## Control of the mean nearest-neighbour distance of TiNiSi (half-Heusler) by strain along [001] under uniaxial stress

The target is a mean nearest-neighbour distance of 2.384 Å ± 0.001 Å for TiNiSi (half-Heusler). The required strain along [001] under uniaxial stress is found from PBEsol runs in SIESTA. Calculations are available only at -1.2, 0, +1.2 and +2.4 %.

The run at 0 % returns 2.389 Å.

The current value is too high, and stretching a crystal usually moves its atoms apart. The search therefore moves to -1.2 %, with 2.385 Å. The result lies within tolerance, so the search stops after two runs.